Which of 16 crystals that contain lead has a maximum zone-centre phonon frequency without LO shift of 172.88 cm⁻¹, within 30.00 cm⁻¹? Candidates are calculated one by one with PBE in VASP 6.6.1.

Below, the volume per atom of each candidate, taken from earlier calculations.

| candidate | structure | volume per atom (Å³) |
|---|---|---|
| Li2PbPN | P4/mmm | 15.589 |
| Li2Mg2Pb2O5 | P-3m1 | 12.205 |
| TiPbSeO2 | P4/mmm | 16.882 |
| Zn2Pb | cubic Laves | 21.067 |
| Pb3SeS2 | P3m1 | 36.574 |
| PbSe | wurtzite | 36.794 |
| CdPbF4 | R-3m | 15.791 |
| SiPbO3 | R32 | 12.076 |
| MnPbO3 | P6_3/mmc | 13.146 |
| SrPb2TeO6 | Fm-3m | 15.859 |
| ZrSnPb2O6 | P4/mmm | 14.372 |
| Li8PbO6 | R-3 | 9.530 |
| MgZnPbN2 | P2/c | 14.589 |
| SiPbC2 | P-4m2 | 14.091 |
| Pb4SeS3 | Pm-3m | 27.933 |
| Ge2PbSe3 | P-3m1 | 25.020 |

The choice rests on earlier results for crystals that contain lead. There, the maximum zone-centre phonon frequency without LO shift is mostly lower where the volume per atom is larger. First up: CdPbF4. Result: 316.77 cm⁻¹. Too high. A crystal with a larger volume per atom comes next: Zn2Pb, at 21.067 Å³. It gives 160.40 cm⁻¹. This is the crystal that was looked for.